Finding the pressure that sets the mean nearest-neighbour distance of BaO (rock salt)

We look for the pressure at which BaO (rock salt) has a mean nearest-neighbour distance of 2.768 Å. A deviation of up to 0.002 Å is accepted. Each run is an r2SCAN calculation with VASP. Runs can be done at 0, 1, 2 and 4 GPa and nowhere else. Any answer has to come from one of these settings.

The first run, at 1 GPa, gives 2.780 Å. So far the result is too high. From physics, pressure usually brings the atoms closer together. The next setting is chosen on the side this points to. 4 GPa gives 2.748 Å.

A linear estimate from the last two points puts the target near 2.1 GPa. We run 2 GPa, the closest setting. It gives 2.768 Å. That is close enough to 2.768 Å. We stop after three runs.